**Identifying a crystal among crystals that contain selenium with a required effective hole mass**

Which of 12 crystals that contain selenium has an effective hole mass of 0.575 mₑ, within 0.020 mₑ? The effective hole mass is calculated for one candidate at a time with PBEsol in FLEUR. The crystal structures had been relaxed beforehand with PBE. The table below lists the band gap of each candidate, taken from previous calculations.

```
candidate,band gap (eV)
NaLuSeS (I4_1md),1.86
MgPbSeS (R3m),0.74
Y4TeSeO4 (Cmmm),1.55
MgZnSe2 (P-4m2),1.61
BaLi2Se2 (I4/mmm),1.65
PbSe (P6_3/mmc),1.11
NaBiTeSe (P3m1),1.15
CdPbSe2 (P3m1),0.90
ZnSe (wurtzite),1.06
MgZnSe2 (Cmmm),1.65
Pb2SeS (Fd-3m),0.35
Pb3SeS2 (I4/mmm),0.34
```

For crystals that contain selenium, previous results indicate that the effective hole mass is mostly larger where the band gap is larger. The choice of candidates is guided accordingly.

The first candidate is Pb2SeS, with an effective hole mass of 0.129 mₑ. The result is too low, so a crystal with a larger band gap is taken next: MgZnSe2 (P-4m2), with a band gap of 1.61 eV. It gives 0.336 mₑ. The last value being too low, BaLi2Se2 follows, with a larger band gap of 1.65 eV. It returns 0.566 mₑ. This candidate satisfies the target within the tolerance, which completes the search after three runs.